For GaInSbAs (R3m), I searched for the biaxial strain in the (0001) plane that sets its density to 5.42 g/cm³, within 0.02 g/cm³, using PET-OMAD-S in UPET. Only the following settings could be computed: -1.5, 0, +1.5 and +3 %.

The first calculation, at 0 %, comes out at 5.54 g/cm³.

So far the value was too high. It is well established that stretching a crystal usually lowers its density, so the next setting to try was +3 %, and it gave 5.31 g/cm³.

The linear estimate from the last two runs is about +1.6 %. The nearest setting I can use is +1.5 %, which gives 5.42 g/cm³.

That is close enough to the target of 5.42 g/cm³, so the search ends after three runs.

For completeness, here are all the runs described above, in the order I made them.

| strain (%) | density (g/cm³) |
|---|---|
| 0 | 5.54 |
| 3 | 5.31 |
| 1.5 | 5.42 |